## Selecting one of the crystals that contain hafnium by its density

The question is which of 10 crystals that contain hafnium has a density of 13.7 g/cm³, within 0.2 g/cm³. I calculate the density with WC in GPAW, one candidate at a time. The table below gives the known mean atomic mass of each candidate.

```
candidate,structure,mean atomic mass (u)
HfWC2,P-6m2,96.6
HfSnO4,Cmmm,60.2
Zr2HfTiN2,Amm2,72.8
HfO2,I4_1/amd,70.2
HfTlIrRu,F-43m,169.0
Hf4Al2CN,P-3m1,99.2
HfSiO4,P-6m2,45.1
HfCo,CsCl type,118.7
HfTiN2,P4/mmm,63.6
HfAlIrRu,F-43m,124.7
```

Among crystals that contain hafnium, a higher mean atomic mass has mostly gone with a higher density in earlier results, so I chose the next candidate on that basis. First run: Zr2HfTiN2, giving 8.2 g/cm³. That is too low, so the next candidate should have a higher mean atomic mass. I chose HfAlIrRu, whose mean atomic mass is 124.7 u. It gives 13.6 g/cm³. This crystal meets the criterion, so I stopped after two runs.